### Minimum direct gap across crystals that contain phosphorus: search for a target value

Goal: among 12 crystals that contain phosphorus, find one with a minimum direct gap of 1.01 eV within 0.05 eV. Each candidate is calculated in turn with r2SCAN+D3(BJ) using VASP.

The formation energy of each candidate is known from earlier calculations, as listed below.

```
candidate   structure  formation energy (eV/atom)
Zn2PI            P3m1                     -0.4294
AlB7P8           Fmm2                      0.0525
KSrIn3P4        P-43m                     -0.1956
Al4Sb3P         P-43m                     -0.2914
AuSbP2Se6          C2                     -0.1037
Pd3P2S8         P-3m1                     -0.4456
Al4GaAs3P2      I-4m2                     -0.6015
InBP2           P-4m2                     -0.0277
Cu2WP2Cl2        Fmm2                     -0.1596
B2PN           Pmc2_1                     -0.4693
GaB3PN3          Pmm2                     -0.4573
AlGa2P3         I-4m2                     -0.5854
```

The choice is guided by earlier results for crystals that contain phosphorus: where the formation energy is higher, the minimum direct gap is mostly smaller. For Pd3P2S8, the first candidate, the minimum direct gap is 1.82 eV. Too high. Turning to a higher formation energy, the next candidate is InBP2 (-0.0277 eV/atom), which gives 0.67 eV. Linear estimate: a formation energy near -0.1513 eV/atom. The closest remaining candidate is Cu2WP2Cl2 at -0.1596 eV/atom, which yields 1.01 eV. That matches the target of 1.01 eV, so this is the crystal the search was looking for. Total: three runs.